**Searching crystals that contain lead for a given density of states near the Fermi level**

The goal is to find, among 16 crystals that contain lead, a crystal whose density of states near the Fermi level is 0.8 states/eV per atom to within 0.1 states/eV per atom. The density of states near the Fermi level was computed with PBEsol in VASP 6.6.1, candidate by candidate.

Earlier calculations give the following mean nearest-neighbour distance for the candidates:

| candidate | structure | mean nearest-neighbour distance (Å) |
|---|---|---|
| CdFePtPb | P4mm | 2.812 |
| GePbAs2 | R3m | 2.600 |
| LiTbPb | half-Heusler | 2.866 |
| GePb5C4 | Imm2 | 2.341 |
| Ge2PbC | R3m | 2.179 |
| NbGe2Pb2C | P3m1 | 2.482 |
| AuPdPb4Sb4 | C222 | 2.847 |
| InFePb | Ima2 | 2.747 |
| Lu3PbC | Pm-3m | 2.555 |
| Si2Ge3Pb | P3m1 | 2.457 |
| CdAg2PbTeS3 | Cm | 2.534 |
| K2PbIF6 | Fm-3m | 2.459 |
| RhPb | CsCl type | 2.877 |
| MgPbBi2 | P4/mmm | 3.267 |
| Li4InAgPb2 | R-3m | 2.834 |
| Ge2SnPb3C2 | Pmm2 | 2.404 |

Looking at earlier results for crystals that contain lead, those with a larger mean nearest-neighbour distance tend to have a higher density of states near the Fermi level. I used that to pick candidates.

First up: CdAg2PbTeS3, with a density of states near the Fermi level of 0.2 states/eV per atom. Too low means going to a larger mean nearest-neighbour distance. For InFePb (mean nearest-neighbour distance 2.747 Å) the result is 0.9 states/eV per atom. It's within the tolerance, so this is the one. Total: two runs.